Here is a search problem. For Si6Ge9Sn (P3m1), at which biaxial strain in the (0001) plane does the in-plane stress come to 2.79 GPa within 0.30 GPa? The runs use PBE in GPAW. Only the settings -2.4, -1.2, +1.2 and +2.4 % are open to us, so we work with these.

Run one is at −2.4 % and yields −4.13 GPa. So far the result is too low. Here it helps that more stretching needs more tensile stress. Following that, we move to +1.2 %, which gives 1.92 GPa. We moved in the right direction, just not far enough. The next run, at +2.4 %, gives 3.63 GPa. Settings +1.2 % and +2.4 % sit next to each other and bracket the target of 2.79 GPa, but both results fall outside the tolerance. So there is no setting to report, only the closest one, +2.4 %, which gives 3.63 GPa. Interpolating linearly between the two gives an estimate of about +1.8 %.

To keep track of the steps, the following table gives each run in turn, starting with the first.

| strain (%) | in-plane stress (GPa) |
|---|---|
| −2.4 | −4.13 |
| 1.2 | 1.92 |
| 2.4 | 3.63 |